# Search among crystals that contain scandium for a crystal with the wanted effective electron mass

Among 10 crystals that contain scandium, we look for one whose effective electron mass equals 0.54 mₑ, within 0.02 mₑ, calculating one candidate after another with RPBE in VASP. A relaxation with PBE precedes these calculations and supplies the crystal structures.

Earlier calculations provide the following values of the band gap for the candidates.

\begin{tabular}{lrr}
\hline
candidate & structure & band gap (eV) \\
\hline
ScPb2BiO6 & Imm2 & 1.520 \\
YSc2Al2N5 & R3m & 0.406 \\
YSc2In2N5 & R3m & 1.297 \\
YScInN3 & Cmmm & 0.495 \\
YSc3GaN5 & R3m & 0.406 \\
YSc2Ga2N5 & R3m & 0.929 \\
ScInO3 & R3c & 2.799 \\
ScAlIn2N4 & Cm & 1.185 \\
YScInN3 & Cmcm & 0.990 \\
Sc2AlInN4 & Cm & 1.356 \\
\hline
\end{tabular}

The choice follows a trend in earlier results for crystals that contain scandium: where the band gap is larger, the effective electron mass is mostly larger as well. A calculation on YSc3GaN5 opens the search and returns 0.30 mₑ. Too low, so we turn to Sc2AlInN4, whose band gap of 1.356 eV is larger. It gives 0.53 mₑ. This crystal is the one the search looks for, so the search ends here.